For Ti3PtSi4 (Pm), we vary the biaxial strain in the (001) plane until the in-plane stress matches 2.5 GPa within 0.2 GPa. All runs use MACE-MPA-0 in MACE. The available settings are limited to -1.6, -0.8, +0.8 and +1.6 %.

We start at -1.6 % and obtain -2.3 GPa.

We know that more stretching needs more tensile stress. As the present value is too low, the search continues with -0.8 % and obtains -1.2 GPa.

A straight line through the last two runs reaches the target at about +1.89 %. The nearest available setting is +1.6 %, which gives 2.5 GPa.

This satisfies the tolerance, and the search concludes.